Goal: among 13 films with (010) faces, find one with a net spin moment per atom of 1.79 μB, within 0.09 μB. Net spin moment per atom is calculated one candidate at a time with PBEsol in VASP.

For each candidate, density of states near the Fermi level is already known from earlier calculations:

| candidate | crystal structure | film | DOS within 0.2 eV of the Fermi level (states/eV per atom) |
|---|---|---|---|
| TiTaAl3Co(010) | Amm2 | 3.8 Å | 0.789 |
| NbMnP(010) | Pnma | 7.1 Å | 0.906 |
| Al6CoNiRu4(010) | Cmmm | 6.2 Å | 0.753 |
| Fe5Ni(010) | Cmmm | 5.9 Å | 0.967 |
| Mn2Fe3Co5(010) | – | 10 Å, Mn at the surface | 1.020 |
| TiRuO4(010) | Cmmm | 6.6 Å | 0.693 |
| Zr2Ti2CrN5(010) | Immm | 8.7 Å | 0.375 |
| Fe3NiPdPt(010) | Amm2 | 5.5 Å | 0.934 |
| MnCoSi(010) | Pnma | 7.2 Å | 0.683 |
| Li2VMoO4(010) | C2/m | 6.9 Å | 0.261 |
| Co5Ir(010) | Cmmm | 21.0 Å | 1.481 |
| VGeSn(010) | Fdd2 | 11.2 Å | 0.910 |
| CoNiPt(010) | Imm2 | 5.4 Å | 1.387 |

Guide for the selection: in earlier results for films with (010) faces, densities of states near the Fermi level and net spin moments per atom mostly rise together.

First candidate: Fe5Ni(010). Net spin moment per atom: 2.27 μB.

Result too high. Next candidate TiTaAl3Co(010), density of states near the Fermi level 0.789 states/eV per atom, lower than before. Result 0.00 μB.

Linear estimate: density of states near the Fermi level near 0.929 states/eV per atom. Fe3NiPdPt(010), at 0.934 states/eV per atom, is nearest among those left and gives 1.74 μB.

That matches the target of 1.79 μB, so this crystal is the answer. Search closed after three runs.